The pressure required for a given effective hole mass of Al2SiO5 (P-1)

The effective hole mass of Al2SiO5 (P-1) depends on the pressure. The setting at which it reaches 2.309 mₑ, within 0.006 mₑ, is located here by calculations with PBEsol in VASP 6.6.1. The available settings are restricted to 0, 1.5, 3 and 4.5 GPa, and no intermediate values can be computed.

The initial run is made at 0 GPa. It gives 2.392 mₑ.

The search began at a setting at the edge of the range, where the value proved too high. This leaves settings on a single side, of which 3 GPa comes next. Its result is 2.312 mₑ. This value lies within the tolerance, so no further runs are needed.